The task is to find which of 13 crystals with the fluorite structure has a transverse speed of sound of 1.44 km/s, within 0.10 km/s. We shall calculate the transverse speed of sound with PET-OMat-S in UPET, taking one candidate after another.

Before we begin, it helps to look at the mean nearest-neighbour distance of each candidate, known from earlier calculations.

| candidate | mean nearest-neighbour distance (Å) |
|---|---|
| CoSi2 | 2.32 |
| RuGe2 | 2.57 |
| LaH2 | 2.45 |
| CuSn2 | 2.81 |
| VH2 | 1.82 |
| CoCu2 | 2.38 |
| ZrO2 | 2.22 |
| NiGe2 | 2.48 |
| NiCu2 | 2.37 |
| HfO2 | 2.20 |
| NiSi2 | 2.35 |
| PtSn2 | 2.83 |
| CeO2 | 2.37 |

We can use earlier results for crystals with the fluorite structure here: those with a larger mean nearest-neighbour distance mostly have a lower transverse speed of sound, so this guides the choice. First, HfO2: the calculation gives 3.29 km/s. That is too high, so we pick a crystal with a larger mean nearest-neighbour distance: RuGe2, whose mean nearest-neighbour distance is 2.57 Å. It gives 1.65 km/s. Since the value is too high, we look for a larger mean nearest-neighbour distance. CuSn2 has 2.81 Å, and its result is 1.50 km/s. That falls within the tolerance, so the search among the crystals is complete.